Calculations with PBE in Quantum ESPRESSO 7.5 were run one candidate at a time to find which of 10 crystals that contain palladium gives a density of 6.010 g/cm³ within 0.200 g/cm³. The table below gives the known mean atomic mass for every candidate.

\begin{tabular}{lrr}
\hline
candidate & structure & mean atomic mass (u) \\
\hline
PdPtSbI & P3m1 & 138 \\
AuPd3 & Cu3Au type & 129 \\
Ti3NiPd2Ge3 & Amm2 & 70 \\
TiPdSi2 & Pmn2\_1 & 53 \\
MnFePdPt & P4mm & 103 \\
LaPd2Si2 & I4/mmm & 82 \\
Ag5Pd3 & I4/mmm & 107 \\
Co2PdPt & P4/mmm & 105 \\
CoPd3 & Cu3Au type & 95 \\
PdPtSi & P-62m & 110 \\
\hline
\end{tabular}

The choice was guided by earlier results for crystals that contain palladium, among which a higher mean atomic mass mostly went with a higher density.

Run one was done for LaPd2Si2 and gave 7.320 g/cm³.

Too high. The next candidate, Ti3NiPd2Ge3, had a lower mean atomic mass (70 u) and gave 7.656 g/cm³.

For Ti3NiPd2Ge3, the value went the wrong way despite the mean atomic mass. Other factors evidently played a part, and the search went on. With the result too high, the search moved to a lower mean atomic mass: TiPdSi2 (53 u), which gave 5.980 g/cm³.

This crystal fulfilled the target, 6.010 g/cm³, and the search ended after three runs.